## Finding a crystal with a wanted Fermi velocity among crystals of the Cu3Au type

In this example, the question is which of 8 crystals of the Cu3Au type has a Fermi velocity of 5.67 ×10⁵ m/s, within 0.40 ×10⁵ m/s. We calculate the Fermi velocity for one candidate at a time, using HSE06 in VASP 6.6.1.

Earlier calculations give the mean nearest-neighbour distance of each candidate, listed in the table below.

```
candidate  mean nearest-neighbour distance (Å)
AlPt3                                   2.7433
ZnAg3                                   2.8825
Ag3Hg                                   2.9761
CdAg3                                   2.9637
AlPd3                                   2.7402
Ni3Sn                                   2.6053
InAg3                                   2.9774
TiAl3                                   2.7962
```

Since earlier results for crystals of the Cu3Au type show that a larger mean nearest-neighbour distance mostly comes with a higher Fermi velocity, the mean nearest-neighbour distance gives us a hint about where to look. To start, we calculate ZnAg3 and obtain 15.08 ×10⁵ m/s. That is too high, so next is a crystal with a smaller mean nearest-neighbour distance: Ni3Sn, at 2.6053 Å. It gives 3.50 ×10⁵ m/s. Because the result is too low, we choose AlPd3, whose mean nearest-neighbour distance of 2.7402 Å is larger. Its result is 5.78 ×10⁵ m/s. This is the crystal we were looking for, so the search is finished.